For Al2AsP (Cm), the share of Al replaced by In giving a volume per atom of 23.568 Å³, to within 0.300 Å³, was sought through a series of calculations with GFN1-xTB in tblite 0.8.0. Calculations could be carried out only at 0, 16.7, 50 and 100 %.

A first calculation at 16.7 % yielded 22.164 Å³.

The result fell short of the target, but one run alone did not indicate the direction. A second run at 100 % gave 27.254 Å³.

The straight line through the two most recent results crossed the target near 40 %. At 50 %, the nearest available setting, the result was 23.614 Å³.

This was within the tolerance, and the search ended.